The exercise asked at which biaxial strain in the (0001) plane the density of AlGa7As6P2 (R3) reached 5.186 g/cm³, within 0.010 g/cm³. Calculations with PBEsol in VASP 6.6.1 were used to answer it. The available settings were -1.2, 0, +1.2 and +2.4 %, and no calculations were made between or beyond them.

Starting at +2.4 %, we found 5.101 g/cm³.

Given a value that was too low, and given that stretching a crystal usually lowers its density, the search moved to 0 %. The calculation returned 5.279 g/cm³.

From the last two runs, a linear estimate put the target at about +1.3 %. The nearest setting we could use was +1.2 %. It gave 5.188 g/cm³.

This fell within the tolerance, so the search was complete after three runs.

The following table summarises the runs in the order in which they were done.

| strain (%) | density (g/cm³) |
|---|---|
| 2.4 | 5.101 |
| 0 | 5.279 |
| 1.2 | 5.188 |